The question addressed here is which strain along [11-20] under uniaxial stress brings the minimum direct gap of WS2 (P6_3/mmc) to 1.833 eV, to within 0.010 eV, and it is answered by a series of PBE+D3(BJ) calculations with VASP 6.6.1. Only the settings -2.4, -1.2, 0, +1.2 and +2.4 % are admissible in the runs, which means that the search proceeds over these values alone.

Starting at +1.2 %, we obtain 1.772 eV. The first value is below the target, and to learn which direction to take, we perform a second run at +2.4 %, where the result is 1.708 eV.

A straight line through the last two runs reaches the target at about +0.1 %. The nearest available setting is 0 %, and there the calculation gives 1.839 eV. The target of 1.833 eV is thus met within the tolerance, which concludes the search.